This memo tracks a search: for TaW2MoSe8 (Pmm2), what biaxial strain in the (010) plane brings the in-plane stress to -4.72 GPa within 0.40 GPa? Each run uses PBE+D3(BJ) in VASP 6.6.1. For this study, runs are limited to -2, -1, +1 and +2 %, with nothing in between.

We start at -1 % and get -2.30 GPa. So far the result is too high. We know that more stretching needs more tensile stress, so that points to -2 % as the next setting. It gives -4.79 GPa. That result is within the tolerance, which wraps up the search after two runs. Interpolated between runs, the setting for exactly -4.72 GPa comes to about -1.97 %.